Which of 13 crystals of space group R3m has a mean nearest-neighbour distance of 2.6876 Å, within 0.0300 Å? I calculated the mean nearest-neighbour distance for one candidate at a time, using r2SCAN in VASP. For every candidate, the mean atomic mass is known in advance:

```
candidate    mean atomic mass (u)
Ga4CdAs4S                      72
CaZnIN                         62
In4CdAs4S                      90
Zn2HgS3                        71
K4MgAsP                        41
Al4CdAs4S                      55
Hf4NiPt3Ge4                   137
InAlN2                         42
Zr2WSiO8                       44
Ti5V2C2N5                      31
Al4GaAsP4                      38
Ge2SnPb                       118
Ga5Sb2As2P                     77
```

For crystals of space group R3m, earlier results show a larger mean nearest-neighbour distance mostly in those with a higher mean atomic mass. The search follows this.

Al4CdAs4S comes first. The calculation gives 2.4322 Å. Below the target. Ga5Sb2As2P has a higher mean atomic mass, 77 u, and gives 2.4769 Å. That is too low, so the next candidate has a higher mean atomic mass: In4CdAs4S, at 90 u. It gives 2.6017 Å. Since the value is too low, the next choice is Ge2SnPb, whose mean atomic mass is higher at 118 u. The result is 2.6778 Å. That meets the target of 2.6876 Å, and the search stops after four runs.